Adjusting the strain along [001] under uniaxial stress to set the mean nearest-neighbour distance of TaMo3S8 (Pmm2)

The search concerned TaMo3S8 (Pmm2): at which strain along [001] under uniaxial stress would its mean nearest-neighbour distance be 2.401 Å, within 0.001 Å? It was carried out with PBE+D3(BJ) in VASP. Calculations could be performed at -2.4, -1.6, -0.8 and 0 %, and at these settings alone.

The search began at -2.4 %, where the value came out at 2.396 Å. Because stretching a crystal usually moves its atoms apart, and the value up to this point was too low, -1.6 % was taken as the next setting. It yielded 2.401 Å. It fell within the tolerance, so the search stopped at this point.